Locating a crystal with a given density among crystals of four elements

Which of 13 crystals of four elements has a density of 5.54 g/cm³, to within 0.10 g/cm³? The density is calculated for one candidate at a time, with PBE in Quantum ESPRESSO. The mean atomic mass needs no calculation, as it is known for all candidates. It is shown in the table below.

| candidate | structure | mean atomic mass (u) |
|---|---|---|
| CaBe2CS | P3m1 | 20 |
| Sc2Co2SiSn | Fmm2 | 59 |
| AlGaCu2O4 | P2/m | 36 |
| ZrHfSnO6 | P3m1 | 54 |
| ScAlGa2O6 | R-3 | 31 |
| In2NiCu2Ag | P-6m2 | 87 |
| LuYV2O8 | I-4m2 | 41 |
| Al3CoCuRu | Amm2 | 51 |
| PbBiClO2 | Cmcm | 97 |
| InAg3Bi2O6 | C2/m | 79 |
| V2CoNiSi8 | R3m | 37 |
| Ti8SeC2S | C222 | 43 |
| La2FeRuSi2 | P-4m2 | 82 |

To guide the choice, we rely on earlier results for crystals of four elements: where the mean atomic mass is higher, the density is mostly higher as well.

The first candidate is CaBe2CS, whose density comes out at 2.63 g/cm³.

Since the value is too low, we try Sc2Co2SiSn, whose mean atomic mass is higher at 59 u. The result is 6.02 g/cm³.

From a straight line through the two most recent results, we need a mean atomic mass of about 53 u. ZrHfSnO6, with 54 u, is the closest of the remaining candidates and gives 8.01 g/cm³.

This result for ZrHfSnO6 goes against the rule of thumb, moving away from the target. The mean atomic mass is evidently not the only factor, so the search goes on. To bring the value down, we pick a crystal with a lower mean atomic mass: ScAlGa2O6, at 31 u. This gives 5.03 g/cm³.

The last two results, joined by a straight line, point to a mean atomic mass near 35 u. We therefore try AlGaCu2O4 (36 u), the nearest remaining candidate, and obtain 5.52 g/cm³.

That is within the tolerance, so the search ends here after five runs.